### RbLuSe2 (R-3m): adjusting strain along [0001] under uniaxial stress to obtain a required band gap

At which strain along [0001] under uniaxial stress does the band gap of RbLuSe2 (R-3m) reach 2.357 eV, within 0.005 eV? This is determined here through SCAN calculations in VASP. The structures used here are those obtained from an earlier relaxation with PBE. The runs were restricted to -3, -1.5, 0, +1.5 and +3 %, and no other settings can be evaluated.

The run at 0 % returns 2.411 eV.
This is too high. As a single run does not show which direction to take, a second run is made at -3 %. It gives 2.457 eV.
From the last two runs, a linear estimate puts the target at approximately +3.5 %. The nearest setting that can be used is +3 %, which gives 2.357 eV.
The value is sufficiently close to the target of 2.357 eV, and the search is complete after three runs.

The table below lists all runs described above, in the order in which they were carried out.

```
strain (%)  band gap (eV)
0                   2.411
-3                  2.457
3                   2.357
```